# Biaxial strain in the (010) plane needed to reach a target density for CdSnO3 (C2/m)

At which biaxial strain in the (010) plane does the density of CdSnO3 (C2/m) reach 6.542 g/cm³, within 0.010 g/cm³? Calculations with PBEsol in VASP 6.6.1 answer this. Runs are possible only at -1, 0, +1 and +2 %.

The search begins at 0 %, with a result of 6.638 g/cm³. Next is +1 %, chosen because stretching a crystal usually lowers its density and the value so far is too high. It gives 6.548 g/cm³. The target of 6.542 g/cm³ is met within the tolerance, and the search is complete after two runs.